Among 10 crystals of two elements, we look for one whose density of states near the Fermi level lies within 0.020 states/eV per atom of 0.145 states/eV per atom. The calculations use Elk at the LDA level, one candidate at a time. The candidates, with their known values of mean atomic mass, are as follows.

```
candidate          mean atomic mass (u)
TiC (rock salt)                      30
LaTe (rock salt)                    133
LaS (rock salt)                      85
ZrC (rock salt)                      52
TiSi (Pnma)                          38
MnBi (NiAs type)                    132
NiO (zinc blende)                    37
NbGe2 (I4/mmm)                       79
NbAs2 (I4/mmm)                       81
LaSe (rock salt)                    109
```

The search draws on a trend seen in earlier results for crystals of two elements, where a higher mean atomic mass mostly comes with a higher density of states near the Fermi level.

For the first candidate, NiO, the result is 1.051 states/eV per atom.

The result lies above the target. We therefore move to a lower mean atomic mass and try TiC (30 u), which gives 0.149 states/eV per atom.

As this falls within the tolerance, the search ends with this crystal after two runs.